At which pressure does the lattice parameter a of CuAuHg2Si2 (F222) come to 5.291 Å, within 0.010 Å? Calculations with SevenNet-l3i5 in SevenNet are used to answer this. Calculations are available only at the following settings: 0, 5, 10 and 15 GPa.

Run 1 is made at 0 GPa and gives 5.522 Å.

It is known that pressure usually shortens the lattice parameters. As the value was too high, the search moved to 5 GPa, and the result was 5.436 Å.

The linear estimate from the last two runs is about 13.4 GPa. The run is made at 15 GPa, the nearest available setting, and gives 5.290 Å.

This lies within the tolerance of the target value, and the search ends here.